Target: an ionisation energy of 5.547 eV, within 0.040 eV, among 12 films that contain aluminium. Each candidate is calculated separately with r2SCAN in VASP. The candidates and their band gap, taken from earlier calculations:

| candidate | crystal structure | film | band gap (eV) |
|---|---|---|---|
| Al2SbP(11-20) | P3m1 | 14.3 Å | 0.99 |
| AlTlAsP(11-20) | P3m1 | 10.3 Å | 0.84 |
| AlGa4P5(100) | Imm2 | 7.8 Å | 1.59 |
| Al2InP3(100) | Imm2 | 7.9 Å | 1.82 |
| Al2InAs3(11-20) | P3m1 | 6.2 Å | 0.75 |
| AlGa2SbAs2(11-20) | P3m1 | 8.2 Å | 1.15 |
| Al2PN(11-20) | R3m | 3.5 Å | 3.15 |
| Al4SbAs2P(11-20) | P3m1 | 6.1 Å | 0.99 |
| AlGa2P3(100) | C2 | 17.3 Å | 1.44 |
| Al2GaInSbAs3(010) | Cm | 4.2 Å | 1.96 |
| Sc2AlN3(001) | C2/m | 17.7 Å | 1.01 |
| Al2In3As3P2(11-20) | R3m | 6.2 Å | 0.88 |

Trend for films that contain aluminium from earlier results: larger band gap, mostly higher ionisation energy. The search follows this trend. Starting with Al2In3As3P2(11-20) gives 5.503 eV. The value is below the target. The next candidate, Al4SbAs2P(11-20), has a larger band gap (0.99 eV) and gives 5.410 eV. With Al4SbAs2P(11-20), the result moved away from the target instead of toward it. The band gap alone does not decide, and the search is continued. Since the result falls short of the target, the search turns to Sc2AlN3(001), whose band gap is larger, at 1.01 eV. Its result is 3.656 eV. With Sc2AlN3(001) the result moved away from the target. The dependence on band gap is only approximate, and further candidates are tried. Since the result falls short of the target, the search turns to Al2GaInSbAs3(010), whose band gap is larger, at 1.96 eV. Its result is 5.540 eV. With a deviation from 5.547 eV inside the tolerance, this crystal is the one sought.